There are 14 crystals that contain oxygen to choose from, and the goal is a band gap of 3.857 eV within 0.100 eV. Candidates are calculated in turn with mBJ in VASP. Before these calculations, the structures had been relaxed with PBE. Every candidate has a known mean atomic mass, shown in the following table.

| candidate | structure | mean atomic mass (u) |
|---|---|---|
| Na2TaNbO6 | R3 | 42 |
| MgZnO2 | Cmmm | 30 |
| SrTiSnPbO6 | F-43m | 56 |
| ZnCO3 | R-3c | 25 |
| SiGeO4 | P2_1/c | 27 |
| Al2Ga2SiO8 | Cm | 27 |
| Li2TaNbO6 | P4/m | 38 |
| TiCd2GeO6 | R3 | 44 |
| GaIn2BiO6 | R3 | 60 |
| SrTi2PbO6 | P4mm | 49 |
| Mg2HfGeO6 | R3 | 40 |
| BaSrHf2O6 | P4/mmm | 68 |
| CuBiO2 | P3m1 | 76 |
| Li2NbBiO6 | R3 | 41 |

In earlier results for crystals that contain oxygen, the mean atomic mass and the band gap mostly move in opposite directions. A higher mean atomic mass therefore points to a smaller band gap, and that guides the choice.

1. First up is Li2TaNbO6. Its band gap comes out at 3.016 eV.
2. Too low. The next candidate is SiGeO4, whose mean atomic mass is lower at 27 u, and it gives 4.519 eV.
3. The straight line through the two most recent results crosses the target at a mean atomic mass of about 32 u. MgZnO2, at 30 u, is the closest candidate left and gives 3.812 eV.

That is within the tolerance, so this crystal is the one being looked for.